Screening crystals that contain tellurium by Young's modulus

Using Stillinger-Weber in LAMMPS 22 Jul 2025, we go through 14 crystals that contain tellurium one at a time, looking for a Young's modulus of 52 GPa within 2 GPa. The table lists the mean nearest-neighbour distance of each candidate, as known from earlier calculations.

| candidate | structure | mean nearest-neighbour distance (Å) |
|---|---|---|
| Hg2TeSe | P-4m2 | 2.686 |
| Zn2CdHgTe2Se2 | Pc | 2.548 |
| Zn8Cd2TeSe4S5 | Pm | 2.409 |
| Zn2CdHgTe2Se2 | Pmm2 | 2.569 |
| ZnCd4HgTe3Se3 | Cm | 2.636 |
| Zn5CdTe3Se3 | P3m1 | 2.530 |
| Zn8Hg2Te4SeS5 | R3m | 2.461 |
| Cd12Te2SeS9 | P31m | 2.548 |
| Zn2HgTe3 | P6_3mc | 2.662 |
| Cd3Hg2Te3Se2 | R3m | 2.700 |
| Cd6Te3Se2S | P3m1 | 2.645 |
| Hg3TeSeS | Imm2 | 2.621 |
| Cd4TeS3 | Pmm2 | 2.564 |
| Cd5HgTe6 | P3m1 | 2.803 |

Earlier results for crystals that contain tellurium show that those with a larger mean nearest-neighbour distance mostly have a lower Young's modulus. We use this to guide the choice.

First up is Zn8Cd2TeSe4S5, with a Young's modulus of 88 GPa.

Above the target, so we choose Cd6Te3Se2S, whose mean nearest-neighbour distance of 2.645 Å is larger, and obtain 64 GPa.

Going by a straight line through the last two points, a mean nearest-neighbour distance of about 2.763 Å should hit the target. The nearest candidate left is Cd5HgTe6 (2.803 Å), giving 49 GPa.

The value is too low. Going to a smaller mean nearest-neighbour distance, the next candidate is Cd3Hg2Te3Se2 at 2.700 Å, giving 52 GPa.

This is the crystal we were looking for, found after four runs.